The aim is to identify which of 11 crystals that contain sulfur has an elastic constant C11 of 203.9 GPa, within 5.0 GPa. The elastic constant C11 is calculated for one candidate at a time, using rVV10 in VASP. The table below lists the previously calculated formation energy for each of the candidates.

```
candidate	structure	formation energy (eV/atom)
Si2SeS3	P-3m1	-0.49
MoS2	P6_3/mmc	-0.96
Ga4TeSeS2	P3m1	-0.54
ZrWTe2S2	P-6m2	-0.60
GeSnS2	P4/mmm	-0.46
WMoS4	P-6m2	-0.93
WMo3S8	P-6m2	-0.95
Ge4Se3S	R3m	-0.31
NbWS4	P-6m2	-1.01
PbSb2Te2S2	R-3m	-0.35
Ge4SeS3	R3m	-0.37
```

Among crystals that contain sulfur, a higher formation energy has mostly been found together with a lower elastic constant C11 in earlier results, and the search is directed accordingly.

1. The search begins with ZrWTe2S2. Its elastic constant C11 is calculated to be 79.8 GPa.
2. This is too low, so a crystal with a lower formation energy is chosen next: MoS2, with a formation energy of -0.96 eV/atom. It gives 206.8 GPa.

This is the crystal that was sought, and the search concludes here.